Our question concerns SnPbSeS (single layer): for which biaxial strain in its plane is its film height equal to 2.805 Å, within a tolerance of 0.006 Å? We answer it by calculation, using the unnamed code with LDA. In the present case, a calculation can be run at -1.5, -0.75, 0, +0.75 and +1.5 % only.

To begin with, we try +0.75 %, and the result is 2.781 Å.

We are below the target, and from one result we cannot yet tell the direction. We therefore calculate at -0.75 % as well, with the result 2.832 Å.

Assuming a straight line through the two most recent points, we expect the target at about +0.04 %. The run at 0 %, the nearest available setting, gives 2.804 Å.

With this result the target is met within the tolerance. In total the search required three runs.